**The formation energy of crystals that contain bromine: a targeted screening**

Among 13 crystals that contain bromine, we seek one whose formation energy equals -0.9311 eV/atom within 0.0700 eV/atom, evaluating the candidates one after another with PBE+D3 in CP2K. The candidates and their volumes per atom, known from earlier calculations, are listed below.

| candidate | structure | volume per atom (Å³) |
|---|---|---|
| ZnSnBr6 | R3 | 29.928 |
| Ag2IBr | P4/mmm | 26.173 |
| Cs2GeSnBr3Cl3 | Pmmm | 34.867 |
| Mg4SbBr2N | I-4m2 | 21.499 |
| InSeBr | Pnma | 31.532 |
| Ca2Mg2As2IBr | Pmm2 | 34.852 |
| Cs2IBr | P4/mmm | 47.319 |
| LiBrO3 | R3m | 16.113 |
| Cu2SeBr | R3m | 21.584 |
| Cs3RbBr2Cl2 | I4/mmm | 47.082 |
| SnPbBr6 | R3 | 34.706 |
| Zn4SbBr2N | I-4m2 | 19.852 |
| MgZnBr4 | Cmmm | 26.708 |

For crystals that contain bromine, earlier results indicate that the formation energy is mostly lower where the volume per atom is larger, and the search made use of this.

The first candidate is Mg4SbBr2N, whose formation energy comes out as -0.7134 eV/atom. This is too high, so a crystal with a larger volume per atom comes next: Ag2IBr, whose volume per atom is 26.173 Å³. It gives -0.2192 eV/atom. The result for Ag2IBr moved away from the target, against the rule of thumb, so the volume per atom is not all that counts. The search continues. Since the result lies above the target, we turn to a crystal with a larger volume per atom, namely Cs2GeSnBr3Cl3 (34.867 Å³), which yields -1.5051 eV/atom. A linear estimate from the last two results places the target near a volume per atom of 30.986 Å³, so we take InSeBr, the closest remaining candidate at 31.532 Å³, which yields -0.7393 eV/atom. A straight line through the last two results puts the target at a volume per atom of about 32.367 Å³. Of the remaining candidates, SnPbBr6 comes closest (34.706 Å³), and it gives -0.9582 eV/atom. Since this result lies within the tolerance, the crystal is the one sought, and no further candidates were needed.